This memo sets out a search for the thickness of a film with (110) faces giving W (bcc) a density of states near the Fermi level of 0.61 states/eV per atom within 0.01 states/eV per atom, using vdW-DF-cx calculations in VASP 6.6.1. The crystal structures were relaxed beforehand with PBEsol. For this study, calculations are possible at 6.7, 11.2, 15.6 and 20.1 Å and at no other setting.

The first run, at 6.7 Å, gives 0.90 states/eV per atom. Because the first setting was at the edge of the range and its value was too high, the remaining settings all lie in one direction. 11.2 Å follows and returns 0.71 states/eV per atom.

The last step went the right way but not far enough, so the next run was at 15.6 Å. It gives 0.61 states/eV per atom. That lies within tolerance, and no further runs are needed.